Using MACE-MPA-0 in MACE, we go through 10 crystals of space group I4/mmm that contain oxygen one by one, looking for a transverse speed of sound of 2.53 km/s within 0.05 km/s. We already have the mean atomic mass for all candidates, as listed below.

```
candidate	mean atomic mass (u)
Ba4ZnCu2HgO8	66.90
Sr2AlO4	38.03
Sr4As2O	73.76
Ba2Ti2S5O	54.67
Sr4Bi2O	112.06
Sr4Sb2O	87.14
ZnCd4O5	59.50
Ce2CoO4	57.60
Ti2N2O	27.95
La2CoO4	57.25
```

In earlier results for crystals of space group I4/mmm that contain oxygen, the ones whose mean atomic mass is higher mostly have a transverse speed of sound that is lower, so the mean atomic mass is a useful guide here. Our first calculation is for La2CoO4 and gives 2.84 km/s. Being too high, this points towards a higher mean atomic mass. The candidate Ba4ZnCu2HgO8, with a mean atomic mass of 66.90 u, gives 2.01 km/s. A straight line through the last two results puts the target at a mean atomic mass of about 60.85 u. Of the candidates left, ZnCd4O5 comes nearest (59.50 u), and it gives 2.42 km/s. A linear estimate based on the last two results gives a mean atomic mass of roughly 57.51 u. Among those left, Ce2CoO4 is closest at 57.60 u. Its result is 2.56 km/s. So this is the one, and no further candidates need checking.